## A search for a given formation energy among crystals that contain lead

The goal is a formation energy of -0.595 eV/atom, within 0.080 eV/atom. There are 9 crystals that contain lead to choose from, and each is calculated with SevenNet-l3i5 in SevenNet 0.13.0 only when needed.

Known from earlier calculations, the volume per atom of each candidate is given in the following table.

| candidate | structure | volume per atom (Å³) |
|---|---|---|
| PbO2 | rutile | 14.7 |
| Si3Pb4C | P3m1 | 28.7 |
| RuPbSO3 | Amm2 | 15.4 |
| Au12Pb3Sb | Fmm2 | 21.9 |
| PbSbO3 | cubic perovskite | 14.9 |
| Ta2Sn2Pb4O13 | Imm2 | 14.8 |
| BaSrSnPbO6 | I-4 | 15.1 |
| HfSi4PbN8 | P1 | 11.4 |
| HfTiPb2O6 | Pmm2 | 13.9 |

To pick the next candidate, we use a trend seen in earlier results for crystals that contain lead: a larger volume per atom mostly comes with a higher formation energy.

Starting with Ta2Sn2Pb4O13, the result is -1.921 eV/atom. Too low. A larger volume per atom is needed, so RuPbSO3 (15.4 Å³) is next, giving -0.633 eV/atom. Since the result lies within the tolerance, the search is over and this crystal is the one sought.